# A worked example: pressure and the lattice parameter c of GaB5As2N4 (P3m1)

The task is to find the pressure at which GaB5As2N4 (P3m1) has a lattice parameter c of 22.74 Å. A result within 0.10 Å counts. We use rev-vdW-DF2 in VASP. The answer must come from the settings we can actually run. Those are 0, 2, 4 and 8 GPa, and only those.

The first run is at 2 GPa. It gives 23.02 Å. Physics tells us that pressure usually shortens the lattice parameters. The value is too high, so we step to 8 GPa. The result is 21.62 Å. From a straight line through the last two results, we expect the target near 3.2 GPa. The nearest setting on offer is 4 GPa. There we get 22.43 Å. Here we must stop. The results for 2 GPa and 4 GPa bracket the target of 22.74 Å. Yet both miss the tolerance, and there is no setting between them. We report 2 GPa as the closest, with 23.02 Å. Linear interpolation puts the target near 2.9 GPa.